We determine the biaxial strain in the (001) plane for which the volume per atom of Y6ScInN8 (C2/m) comes to 14.53 Å³, within 0.03 Å³, by a sequence of calculations with PET-OMat-S in UPET. At settings other than -1, 0, +1 and +2 %, no runs could be done.

A first run is made at 0 %. It gives 14.11 Å³. It is known that stretching a crystal usually gives it more volume. With the current value too low, the search therefore moves to +1 %, where the result is 14.32 Å³. A straight line through the last two runs reaches the target at about +2.0 %. The nearest available setting is +2 %, which gives 14.53 Å³. The deviation from the target is now within the tolerance, and the search is concluded.